At which pressure does the density of GePb3C2 (Cmc2_1) reach 10.055 g/cm³, to within 0.050 g/cm³? We answer this with PBEsol calculations in VASP. Runs are possible only at the following settings: 0, 2, 4 and 8 GPa.

Starting at 0 GPa, we get 9.122 g/cm³. The current result is too low. We know that pressure raises the density, so we move to 2 GPa, and the value there is 9.393 g/cm³. A straight line through the last two runs reaches the target at about 6.9 GPa. The nearest available setting is 8 GPa, which gives 10.075 g/cm³. This meets the target of 10.055 g/cm³ within the tolerance, so no further runs are needed. In total the search took three runs.